The task in this exercise is to find the biaxial strain in its plane that brings the mean nearest-neighbour distance of TaSnSeS3 (single layer) to 2.5017 Å, to within 0.0007 Å, using PW91 as implemented in VASP. Calculations are available only at the following settings: 0, +1, +2 and +4 %.

Starting at +2 %, the calculation yields 2.5081 Å. The value so far is too high. Because stretching a crystal usually moves its atoms apart, the next setting should lie on the side this indicates, so we try +1 %. It gives 2.5034 Å. Moving further in the same direction, to 0 %, we obtain 2.4999 Å. The settings 0 % and +1 % are neighbours, and the target of 2.5017 Å lies between their results, yet neither result is close enough. The nearer one is +1 %, with 2.5034 Å. A straight line between the two results reaches the target at about +0.5 %.